The task is to find the share of Zn replaced by Cd at which LiZnAs (half-Heusler) has a volume per atom of 18.1 Å³, within 0.2 Å³, using PBEsol in VASP 6.6.1. Calculations are available only at the following settings: 0, 25, 50, 75 and 100 %.

The run at 100 % comes first and gives 20.3 Å³. A value that is too high at an extreme setting leaves one direction open. The search moves to 50 %, which gives 18.6 Å³. The last two runs, joined by a straight line, meet the target at about 35 %. The run at 25 %, the nearest available, gives 17.8 Å³. The search ends without a setting that meets the target. The settings 25 % and 50 % are adjacent, and their results enclose 18.1 Å³, yet both lie outside the tolerance. Of the two, 25 % comes closest with 17.8 Å³. Interpolating linearly gives about 34 %.

The complete sequence of runs is summarised below.

```
share replaced (%)  volume per atom (Å³)
100                                 20.3
50                                  18.6
25                                  17.8
```